# Electronic permittivity of TiO2 (P4_2/mnm) as a function of biaxial strain in the (001) plane: locating a target value

The question addressed here is which biaxial strain in the (001) plane gives TiO2 (P4_2/mnm) an electronic permittivity of 7.81, to within 0.01. Runs are carried out with PBEsol in VASP. Only the settings -1.2, 0, +1.2 and +2.4 % are available for these runs.

Starting at +1.2 % yields 7.89. Too high so far. A second run, needed to establish the direction, is made at +2.4 % and returns 7.81. The result is within tolerance, which concludes the search.